The question addressed here is which shear strain between [0001] and [1-100] yields a mean nearest-neighbour distance of 2.827 Å for GeTe (R3m), within 0.001 Å. It is answered by PET-OMAD-S calculations in UPET 0.3.1. The settings accessible to the calculations are restricted to 0, +0.75, +1.5 and +2.25 %.

The search is started at 0 %, which yields 2.837 Å. With the first run placed at the extreme setting and its value too high, all remaining candidates lay on one side. Of these, +1.5 % was calculated next and yielded 2.831 Å. Assuming a linear dependence between the last two points, the target would be reached at about +2.50 %. At +2.25 %, the nearest setting available, 2.827 Å is obtained. The target value, 2.827 Å, is thus reached within the tolerance, and the search was stopped.